Calculations with SCAN in VASP are used to find, among 9 elemental crystals, one whose degree of spin polarisation near the Fermi level equals 65.06 % within 0.40 %. One candidate is calculated at a time.

Values of volume per atom from earlier calculations are available for all candidates and are shown here.

<table>
<tr><th>candidate</th><th>structure</th><th>volume per atom (Å³)</th></tr>
<tr><td>Ni</td><td>fcc</td><td>10.3</td></tr>
<tr><td>Mn</td><td>bcc</td><td>10.5</td></tr>
<tr><td>Fe</td><td>fcc</td><td>9.8</td></tr>
<tr><td>Co</td><td>fcc</td><td>10.7</td></tr>
<tr><td>Co</td><td>bcc</td><td>10.9</td></tr>
<tr><td>Ni</td><td>hcp</td><td>10.4</td></tr>
<tr><td>Fe</td><td>bcc</td><td>11.5</td></tr>
<tr><td>Ni</td><td>bcc</td><td>10.4</td></tr>
<tr><td>Co</td><td>hcp</td><td>10.4</td></tr>
</table>

Earlier results for elemental crystals show that those with a larger volume per atom mostly have a lower degree of spin polarisation near the Fermi level. This guides the choice of the next candidate.

The first calculation, for Co (fcc), yields 56.87 %. Since the result is below target, Ni (fcc) is chosen for its smaller volume per atom of 10.3 Å³. It gives 76.24 %. On a straight line through the last two points, the target corresponds to a volume per atom of approximately 10.5 Å³. The nearest remaining crystal, Mn (10.5 Å³), gives 64.95 %. The search therefore ends with this crystal, having required three runs in total.